We looked for a crystal among 12 crystals that contain tantalum whose density of states near the Fermi level is 0.444 states/eV per atom, with a tolerance of 0.040 states/eV per atom. Each candidate was calculated in turn with PBE in SIESTA.

Here are the mean nearest-neighbour distances of all the candidates, as found in earlier calculations.

```
candidate   structure  mean nearest-neighbour distance (Å)
Ti2TaPtSi4       Pmmm                                 2.56
HfTaN2            R3m                                 2.07
TaNbMnMo3         R3m                                 2.73
Ta2Mo            Fmmm                                 2.74
TiTa            P-3m1                                 2.89
TaNbMnCr3         R3m                                 2.57
TaNb3P4          Cmmm                                 2.54
TiTaCu2       Heusler                                 2.68
TaRu           P4/mmm                                 2.76
Ta3Ge3SnC          Cm                                 2.33
TaW3N4          P-3m1                                 2.19
TaNb           P4/mmm                                 2.77
```

To pick candidates, we used a trend from earlier results for crystals that contain tantalum. There, a larger mean nearest-neighbour distance mostly comes with a higher density of states near the Fermi level. First we calculated TiTa: 1.462 states/eV per atom. Since this is too high, the next candidate should have a smaller mean nearest-neighbour distance. We chose TaW3N4 (2.19 Å) and got 0.301 states/eV per atom. A linear estimate based on the last two results gives a mean nearest-neighbour distance of about 2.28 Å. Of the remaining crystals, Ta3Ge3SnC is closest at 2.33 Å, and its result is 0.412 states/eV per atom. That is close enough, so this is the one.